**Finding the biaxial strain in the (10-10) plane that gives Sb (R-3m) the wanted density**

For Sb (R-3m), the density should come to 6.969 g/cm³, within 0.009 g/cm³, and the task is to find the biaxial strain in the (10-10) plane that does this. Calculations are made with PBEsol in the unnamed code. The setup allows runs at -2.25, -1.5, -0.75 and 0 %, with no settings in between or beyond these.

I start at 0 %, which gives 6.782 g/cm³.

The value so far is too low. Since stretching a crystal usually lowers its density, the next run moves to -1.5 %, which gives 6.903 g/cm³.

A linear estimate from the last two points puts the target near -2.32 %. I run at -2.25 %, the closest setting, and get 6.970 g/cm³.

This lies within the tolerance of the target, so the search ends here.